This search goes through 13 crystals of space group Im-3 until one reaches a formation energy of -0.099 eV/atom within 0.020 eV/atom. Calculations use PBE in VASP, one candidate at a time.

Known values of volume per atom from earlier calculations are collected here for all candidates.

```
candidate    volume per atom (Å³)
Lu12InNi6                    22.3
ErFe4As12                    17.0
NiSb3                        24.7
TaAl12                       17.3
BaIn12Ni4                    26.7
CoP3                         14.4
LaOs4Sb12                    24.6
Tb12Mn6Pb                    24.7
CaCu3Sn4O12                  11.7
BaFe4Sb12                    23.3
La12Co6Pb                    27.9
TbMn4Sb12                    23.8
KCr4Sb12                     25.8
```

The choice of candidate follows a trend seen in earlier results for crystals of space group Im-3: a larger volume per atom mostly comes with a higher formation energy. First, Tb12Mn6Pb is calculated, giving a formation energy of 0.037 eV/atom. That is too high, so a crystal with a smaller volume per atom comes next: BaFe4Sb12, with a volume per atom of 23.3 Å³. It gives -0.188 eV/atom. A linear estimate from the last two results points to a volume per atom near 23.9 Å³. The closest remaining candidate is TbMn4Sb12, at 23.8 Å³, with a result of -0.094 eV/atom. It is the crystal that was looked for, found after three runs.